Here's the question. At what biaxial strain in the (11-20) plane does the density of BaSi2 (CdI2 type) reach 4.08 g/cm³, within 0.01 g/cm³? We answer it with PET-OMat-S calculations in UPET 0.3.1. The choices are -1.5, -0.75, 0, +0.75 and +1.5 %. Those are the only settings we can run.

First run: 0 %. Result: 4.16 g/cm³. The last value was too high. We know stretching a crystal usually lowers its density. That tells us the side to search. +1.5 % is next, and it gives 4.08 g/cm³. That is within the tolerance. We stop here.